We look for the strain along [001] under uniaxial stress at which BaSrTi2O6 (Fm-3m) has a volume per atom of 12.640 Å³, within 0.009 Å³, using PBE in VASP. Only the settings -3, -2, -1 and 0 % are available for runs.

Our first run is at 0 %. It yields 12.698 Å³.

So far the result is too high, and stretching a crystal usually gives it more volume. That points to −2 % as the next setting. It gives 12.576 Å³.

A straight line through the two latest results hits the target at about −1.0 %. The closest setting is −1 %, with a result of 12.636 Å³.

That is within the tolerance, which ends the search after three runs.